Among 14 crystals that contain molybdenum, we are looking for one whose maximum zone-centre phonon frequency without LO shift is 214.9 cm⁻¹, to within 20.0 cm⁻¹. Each candidate is calculated in turn with PBEsol in the unnamed code.

The table below gives the mean nearest-neighbour distance for each candidate, taken from earlier calculations.

```
candidate            mean nearest-neighbour distance (Å)
Mo5B6 (Cmmm)                                      2.0394
ZrMo2 (cubic Laves)                               2.8155
Ta3MoC4 (Pmmm)                                    2.1986
Ti3Al2Mo3 (R32)                                   2.5475
MoSiC2 (P6_3mc)                                   1.9242
VMo3 (Fm-3m)                                      2.6727
ZrTiMoC (P6_3mc)                                  2.3239
TiMoSi (I4_1md)                                   2.4322
Pt5Mo (P-62m)                                     2.7436
HfNbMo2N4 (P4/mmm)                                2.1622
W3MoSi8 (P2/m)                                    2.5901
HfMo (CsCl type)                                  2.8415
Ta2ZnMo (Heusler)                                 2.7551
HfMoPC (P3m1)                                     2.3026
```

Earlier results show that, for crystals that contain molybdenum, the maximum zone-centre phonon frequency without LO shift is mostly lower where the mean nearest-neighbour distance is larger. This is the rule we use to pick candidates.

We begin with VMo3, which gives 279.1 cm⁻¹.

Too high. The next candidate should have a larger mean nearest-neighbour distance, so we pick Ta2ZnMo, with 2.7551 Å, and get 207.1 cm⁻¹.

That does it: Ta2ZnMo gives 207.1 cm⁻¹, close enough to 214.9 cm⁻¹, and we needed two runs.